### Screening crystals that contain europium for a target density

The search covers 9 crystals that contain europium and looks for a density of 9.3 g/cm³, allowing 0.1 g/cm³. Candidates are calculated singly with PET-OMat-S, using UPET. The table below gives the mean atomic mass of each candidate, which is available before the search begins.

| candidate | structure | mean atomic mass (u) |
|---|---|---|
| Eu2HgBi | Heusler | 178.37 |
| BaEuTi2O6 | P4/mmm | 48.10 |
| EuB6 | Pm-3m | 30.97 |
| NaEuInHg | P4/nmm | 122.59 |
| Eu2MnCrBi4 | Imm2 | 155.85 |
| EuGa4 | I4/mmm | 86.17 |
| EuCo3Ag2 | P6/mmm | 90.75 |
| Eu2CdHg | Heusler | 154.23 |
| SrEuSi2Ge2 | Imm2 | 73.50 |

The choice is guided by earlier results for crystals that contain europium, where the density is mostly higher when the mean atomic mass is higher.

Beginning with Eu2CdHg, the workflow obtains a density of 8.5 g/cm³.

With the last result too low, Eu2HgBi is chosen next for its higher mean atomic mass of 178.37 u. Its calculation gives 9.3 g/cm³.

Since the result lies within the tolerance around the target of 9.3 g/cm³, this crystal is the one sought, and the search is complete.